Matching a required volume per atom within crystals of four elements

For 11 crystals of four elements, the volume per atom is computed one by one with PET-OMat-S using UPET 0.3.1, until a value of 11.8 Å³ within 0.6 Å³ is found. Each candidate is listed with its mean atomic mass, which is known beforehand.

```
candidate    structure  mean atomic mass (u)
Al6NiPtRh4      P4/mmm                    69
Y2MoN2O2         P-6m2                    48
YScGa2N4          P4mm                    41
Na3InCo2O6        C2/m                    33
Mg3Pb3Se4S2       P4mm                    90
Al3GaIn2Sb6         Cm                    93
AlBSbAs             Pc                    59
Sr2HfCrO6       P4/mmm                    50
Li2Cr3SO8         R-3m                    24
TiCoCuPd          P4mm                    69
BaZrFe2O6       P4/mmm                    44
```

The choice is guided by earlier results for crystals of four elements, in which the volume per atom is mostly larger where the mean atomic mass is higher.

The first candidate is Mg3Pb3Se4S2, and its volume per atom comes out as 25.2 Å³.

As the value lies above the target, Y2MoN2O2 is selected, having a lower mean atomic mass of 48 u. It gives 14.0 Å³.

A straight line through the last two results puts the target at a mean atomic mass of about 40 u. Of the remaining candidates, YScGa2N4 comes nearest (41 u) and gives 11.8 Å³.

The search is ended here, since this crystal is the one sought. It was found after three runs.